### Selection of crystals of space group P1 by band gap

The aim was to find which of 9 crystals of space group P1 had a band gap of 3.75 eV, within 0.10 eV. The band gap was calculated for one candidate at a time with PBE in CP2K.

For each candidate, the volume per atom from earlier calculations is given here.

```
candidate,volume per atom (Å³)
Si2AsP3O14,10.089
Ca2Al7GaO14,12.978
ZrHf2SnO8,11.994
NaLi7HfO6,9.743
AlGa2In3Sb6,33.401
ZnAl6In3,20.790
TaNbP2,15.981
Si2As3PO14,10.758
Al3Ga2InSb6,31.249
```

In earlier results for crystals of space group P1, those with a larger volume per atom mostly had a smaller band gap, and this trend guided the search.

The search began with NaLi7HfO6, whose band gap came out as 4.66 eV. To bring the value down, a larger volume per atom was needed. Ca2Al7GaO14, with a volume per atom of 12.978 Å³, came next and gave 3.71 eV. The value was within the tolerance, so this crystal was taken as the result of the search.